### Finding the pressure at which YCoIr4 (Cmmm) has a given lattice parameter b

Find the pressure for which the lattice parameter b of YCoIr4 (Cmmm) equals 8.602 Å, within 0.008 Å. The calculations use PBEsol and run in VASP. Calculations are available only at 0, 2.5, 5 and 10 GPa.

Start with 2.5 GPa. The calculation returns 8.623 Å. We have a value that is too high. It is known that pressure usually shortens the lattice parameters. This points to 5 GPa as the next setting. That run gives 8.585 Å. The answer is that no available setting works. The target 8.602 Å lies between the results of the neighbours 2.5 GPa and 5 GPa, and both are outside the tolerance. The closest is 5 GPa, giving 8.585 Å. A straight line through the two results reaches the target near 3.9 GPa.